## Finding the share of Hf replaced by Ta at which HfB2 (P6/mmm) has a desired Debye temperature

To establish the share of Hf replaced by Ta at which the Debye temperature of HfB2 (P6/mmm) equaled 655.81 K to within 4.00 K, a series of PBEsol calculations was run in VASP. Only the settings 0, 25, 50, 75 and 100 % were available for the calculations.

We started at 25 % and obtained 706.36 K. The value so far was too high, so a second calculation was performed at 75 % to determine the direction. This gave 669.37 K. Drawing a straight line through the last two points gave an estimate of about 93 %. The nearest available setting was 100 %, which gave 655.54 K. The target was met at 100 %, with 655.54 K, after three runs.